Exercise: which of 12 point defects in crystals that contain magnesium has a maximum gap near the Fermi level of 0.942 eV, within 0.070 eV? The maximum gap near the Fermi level is calculated with PBE in VASP, one candidate at a time.

Each candidate's distance to the site's neighbours is known from earlier calculations and is shown in the table.

| candidate | crystal structure | defect | mean distance to neighbours (Å) |
|---|---|---|---|
| MgGe2O5 | Pc | P-doped, cell of 32 atoms | 2.41 |
| MgZn5O6 | Cm | Ga-doped, cell of 24 atoms | 1.92 |
| Mg2ZnO3 | P-3m1 | Ga-doped, cell of 24 atoms | 2.18 |
| Mg4TeSe3 | R3m | Br-doped, −3% biaxial strain in the (0001) plane, cell of 32 atoms | 2.78 |
| MgZnSn2O6 | R3 | Sb-doped, cell of 40 atoms | 2.07 |
| MgTe2 | Pa-3 | As-doped, cell of 24 atoms | 2.74 |
| Mg2TiO4 | Imma | Al-doped, cell of 28 atoms | 1.83 |
| MgZn2O3 | P3m1 | Au-doped, cell of 36 atoms | 2.26 |
| MgSn2O3 | P2_1/m | Sb-doped, cell of 24 atoms | 2.12 |
| Mg4GeSnO8 | P3m1 | Li-doped, cell of 28 atoms | 2.38 |
| Mg2ZnCd3Te6 | C222 | In-doped, cell of 24 atoms | 2.96 |
| MgZnO2 | Cm | 12.5% Al | 1.82 |

Among point defects in crystals that contain magnesium, a larger distance to the site's neighbours mostly goes with a smaller maximum gap near the Fermi level. This is known from earlier results, and it guides our choice.

The first candidate is Al-doped Mg2TiO4. Its maximum gap near the Fermi level comes out as 2.682 eV. This is too high. So we pick a crystal with a larger distance to the site's neighbours: As-doped MgTe2, with 2.74 Å. It gives 0.955 eV. For As-doped MgTe2 we get 0.955 eV. This is close enough to 0.942 eV. In total we made two runs.